The task is to find a pressure for BaSe (rock salt). At that pressure, the minimum direct gap should be 3.476 eV, within 0.030 eV. Calculations with GLLB-SC in GPAW answer this. A separate method was used for the structures. They were relaxed with PBEsol first. The settings at which a calculation may be performed are restricted to 0, 1.5, 3 and 6 GPa.

The search begins at 0 GPa. There the value is 4.069 eV. An end setting was tried first, and the value was too high. The remaining settings all lie on one side of it. Next comes 1.5 GPa, which gives 3.908 eV. A straight line through the last two runs reaches the target at about 5.5 GPa. The nearest available setting is 6 GPa. It gives 3.479 eV. The value is close enough to the target. No further runs are needed.